# Which of the crystals that contain niobium has the wanted formation energy

Problem: which of 12 crystals that contain niobium has a formation energy of -1.381 eV/atom, to within 0.100 eV/atom? We calculate the formation energy with SevenNet-l3i5 in SevenNet, one candidate at a time.

The mean nearest-neighbour distance of every candidate is already known from previous calculations. The values are collected here:

```json
[
  {"candidate": "Ti2Nb3VN6 (P3m1)", "mean nearest-neighbour distance (Å)": 2.1401},
  {"candidate": "TiNbC (P3m1)", "mean nearest-neighbour distance (Å)": 2.1491},
  {"candidate": "TaNb5S4O4 (Pm)", "mean nearest-neighbour distance (Å)": 2.2370},
  {"candidate": "GdNbS4 (C2/c)", "mean nearest-neighbour distance (Å)": 2.4477},
  {"candidate": "NbAl5CuW (P4/mmm)", "mean nearest-neighbour distance (Å)": 2.6830},
  {"candidate": "NbAlRu2 (Heusler)", "mean nearest-neighbour distance (Å)": 2.6880},
  {"candidate": "Ti3NbAl2C2 (P3m1)", "mean nearest-neighbour distance (Å)": 2.3147},
  {"candidate": "TaNbO5 (Cm)", "mean nearest-neighbour distance (Å)": 1.8949},
  {"candidate": "LaNbSi2O8 (I-4m2)", "mean nearest-neighbour distance (Å)": 1.7531},
  {"candidate": "Zr2NbO6 (I4/mmm)", "mean nearest-neighbour distance (Å)": 2.2091},
  {"candidate": "Nb3Te4 (P6_3/m)", "mean nearest-neighbour distance (Å)": 2.8188},
  {"candidate": "NbCd (Pmma)", "mean nearest-neighbour distance (Å)": 2.8448}
]
```

Previous results for crystals that contain niobium indicate that the formation energy is mostly higher when the mean nearest-neighbour distance is larger. That helps us choose among the candidates. Starting with LaNbSi2O8, we find a formation energy of -2.755 eV/atom. With the value too low, the next choice is TaNb5S4O4, which has a larger mean nearest-neighbour distance of 2.2370 Å and gives -1.441 eV/atom. This crystal matches the target of -1.381 eV/atom, and the search ends after two runs.